We want the pressure at which the mean nearest-neighbour distance of WS2 (R3m) reaches 2.3985 Å, within 0.0007 Å. PBE+D3(BJ) calculations in VASP answer this. We can run the calculation only at 0, 1.5, 3 and 4.5 GPa.

Run one uses 0 GPa and yields 2.4073 Å. Here pressure usually brings the atoms closer together. Our result is too high, so 3 GPa is the sensible next step. It yields 2.3981 Å. This lies within the tolerance of the target, so the search ends.